### How I found the strain along [001] under uniaxial stress for a chosen density in ReWO6 (P4/mmm)

The question is at which strain along [001] under uniaxial stress the density of ReWO6 (P4/mmm) reaches 7.043 g/cm³, within 0.010 g/cm³. I answered it with PBEsol calculations in VASP 6.6.1. Keep in mind that I can only compute at 0, +1, +2 and +3 %.

At 0 % the first calculation gives 7.123 g/cm³.

The result so far is too high, and stretching a crystal usually lowers its density. That points to +1 %, and the run there gave 7.064 g/cm³.

That moves toward the target but falls short, so I pushed on to +3 %. The result is 6.945 g/cm³.

The target lies between the results at +1 % and +3 %, so I tried +2 %, which is in between. It gives 7.004 g/cm³.

I ended up bracketing 7.043 g/cm³ between +1 % and +2 %. These are adjacent settings and neither gets within the tolerance. Of the two, +1 % comes closest at 7.064 g/cm³, and linear interpolation puts the target at about +1.3 %.